For WMo3Te8 (Pm), the biaxial strain in the (001) plane is sought at which the in-plane stress equals -1.45 GPa to within 0.30 GPa. The calculations employ PBE+D3(BJ) and were run in GPAW. Calculations can be carried out only at the following settings: -2, -1, +1 and +2 %.

The initial run was made at +1 % and produced 1.48 GPa. It is established that more stretching needs more tensile stress. Given that the value so far is too high, the next setting to examine is -1 %, and its result is -1.57 GPa. The result is within the tolerance, so no further runs are required. If the runs are interpolated, -1.45 GPa exactly is expected at approximately -0.92 %.